Which of these 10 crystals with the rock-salt structure has a volume per atom of 31.32 Å³, within 0.40 Å³? Each candidate is calculated in turn, with PBEsol+D3 in SIESTA.

The mean atomic mass is known for all of them. It is listed below.

<table>
<tr><th>candidate</th><th>mean atomic mass (u)</th></tr>
<tr><td>NaBr</td><td>51.45</td></tr>
<tr><td>NaI</td><td>74.95</td></tr>
<tr><td>RbF</td><td>52.23</td></tr>
<tr><td>MgSe</td><td>51.64</td></tr>
<tr><td>CsF</td><td>75.95</td></tr>
<tr><td>NaH</td><td>12.00</td></tr>
<tr><td>KH</td><td>20.05</td></tr>
<tr><td>CsCl</td><td>84.18</td></tr>
<tr><td>KCl</td><td>37.27</td></tr>
<tr><td>NaCl</td><td>29.22</td></tr>
</table>

Among crystals with the rock-salt structure, earlier results link the two properties. When the mean atomic mass is higher, the volume per atom is mostly larger. The choice follows this.

1. First candidate: NaH, giving 13.26 Å³.
2. The last result is too low. So a crystal with a higher mean atomic mass is next: NaI, with 74.95 u. It gives 31.44 Å³.

This is the crystal that was sought.